The aim of this part of the work was to locate the thickness of a film with (001) faces for which the minimum direct gap of Na2SO4 (Fddd) equals 4.844 eV within a tolerance of 0.006 eV. The calculations were carried out with PBEsol in VASP 6.6.1. Since runs are possible only at 6.2, 9.3, 12.3 and 15.4 Å, the answer is restricted to these values.

Starting at 15.4 Å, we obtain 4.916 eV.

With the first run at the edge of the range giving too high a value, the search could continue in one direction only, and the run at 9.3 Å then gave 4.845 eV. The result is thus within the tolerance, and the search concluded after two runs in total.